## Adjusting the number of layers to obtain the required electron affinity in MoS2 (P6_3/mmc)

The aim is to find the number of layers at which the electron affinity of MoS2 (P6_3/mmc) reaches 4.30 eV, to within 0.01 eV. This is answered with PBE calculations in Quantum ESPRESSO 7.5. Structural relaxation was carried out separately, with PBE+D3(BJ), before the present calculations were run. Runs may be carried out at 1, 2, 3 and 5 layers, and at no other settings.

The first run, at 5 layers, gives 4.37 eV.

The first run was made at one end of the range of settings, and its value came out too high. Only settings on one side of it therefore remain, so 2 layers was run next, giving 4.22 eV.

The runs at 2 layers and 5 layers now bracket the target. A run at the intermediate setting 3 layers gives 4.30 eV.

With this the target of 4.30 eV is met to within tolerance, and no further runs are needed.